We search for the pressure that sets the elastic constant C33 of La (P6_3/mmc) to 64.54 GPa within 0.70 GPa. Each run uses PBEsol in VASP. Calculations are available only at 0, 0.5, 1 and 1.5 GPa.

We start at 1 GPa. This gives 69.69 GPa. The first value is too high. To learn which way to move, we run at 0 GPa. This gives 63.28 GPa. The target lies between the results at 0 GPa and 1 GPa, so the next run is at 0.5 GPa, between the two. It gives 66.54 GPa. The closest result, 63.28 GPa, comes from 0 GPa. It still lies outside the tolerance. The target of 64.54 GPa lies between the results of the neighbouring settings 0 GPa and 0.5 GPa. A linear interpolation between them gives about 0.19 GPa. No setting therefore satisfies the target.